Using VASP with PBEsol, the search determines the share of W replaced by Ta at which the lattice parameter a of PtW3 (Pm-3n) equals 5.017 Å, within a tolerance of 0.007 Å. Runs are possible only at the following settings: 0, 16.7, 66.7, 83.3 and 100 %.

The first run, at 100 %, gives 5.136 Å.

With the starting setting at the edge of what is available and its result above the target, the search can only proceed in one direction. It moves to 66.7 %, where the calculation returns 5.087 Å.

Following a straight line through the previous two runs, the target should lie near 19 %. The nearest setting that can be used is 16.7 %, and it yields 5.014 Å.

This result lies within the tolerance around the target of 5.017 Å, so the search stops here after three runs.